To find the share of Al replaced by Ga at which the band gap of AlSb (wurtzite) comes to 0.8 eV within 0.1 eV, we ran r2SCAN+D3(BJ) calculations in VASP 6.6.1. All calculations started from structures that had been relaxed with PBE. The possible settings were 0, 25, 50 and 75 %, and runs were restricted to these.

The first run, at 0 %, gave 1.3 eV. After the first run at the end of the range gave too high a value, the only settings left were on one side of it. We ran 25 % next. The result was 0.7 eV. This was within the tolerance, so the search ended after two runs.